## Mean nearest-neighbour distance of SiC (R3m) as a function of biaxial strain in the (0001) plane

Runs with PET-OMAD-S in UPET 0.3.1 are used to find the biaxial strain in the (0001) plane at which SiC (R3m) reaches a mean nearest-neighbour distance of 1.8975 Å. A deviation of up to 0.0006 Å is accepted. The settings available for runs are 0, +1.5, +3 and +4.5 %, and no others.

The first run, at +1.5 %, gives 1.8938 Å. The value so far is too low. We know that stretching a crystal usually moves its atoms apart. This points to +3 % as the next setting. It gives 1.8960 Å. A straight line through the two latest points suggests +4.0 %. Running at +4.5 %, as close as the settings allow, gives 1.8974 Å. This is within the tolerance of the target, 1.8975 Å. The search ends here, after three runs.